# Search for a prescribed ionisation energy among films that contain titanium

Using Quantum ESPRESSO 7.5 with PBEsol, we screen 13 films that contain titanium one by one for an ionisation energy of 7.5 eV within 0.1 eV. Each candidate's band gap, taken from earlier calculations, is listed in the table.

| candidate | crystal structure | film | band gap (eV) |
|---|---|---|---|
| HfTiO4(100) | P-42_1m | 4.7 Å | 3.70 |
| ZrTiPb2O6(010) | Amm2 | 12.0 Å | 2.38 |
| TiSiGeC(11-20) | P3m1 | 7.3 Å | 0.37 |
| Hf3Ti2O10(100) | – | 9 Å, Ti at the surface | 1.56 |
| TiC(110) | zinc blende | 6.7 Å | 0.35 |
| La2MgTiO6(010) | P2_1/c | 8.4 Å | 3.06 |
| MgTiO3(11-20) | R-3 | 5.1 Å | 3.24 |
| ZrTiS4(010) | P2_1/m | 3.7 Å | 1.37 |
| MgTi2O5(001) | Cmcm | 15.0 Å | 2.26 |
| TiZnO3(11-20) | R-3 | 7.6 Å | 2.99 |
| Sr2TiO4(001) | I4/mmm | 18.8 Å | 2.02 |
| ZrTiO4(110) | Pmc2_1 | 7.1 Å | 3.52 |
| TiO2(001) | rutile | 4.4 Å | 1.40 |

Guided by earlier results, in which films that contain titanium with a larger band gap mostly show a higher ionisation energy, the search proceeds accordingly.

The calculation begins with TiO2(001) and yields 5.4 eV.

The result falls short of the target. Next is MgTiO3(11-20), with a larger band gap of 3.24 eV, which yields 6.8 eV.

The value is too low. HfTiO4(100), with a larger band gap (3.70 eV), gives 7.8 eV.

Joining the last two results by a straight line gives a band gap of about 3.56 eV for the target. ZrTiO4(110), with 3.52 eV, is nearest and gives 7.5 eV.

This is the crystal sought, found after four runs.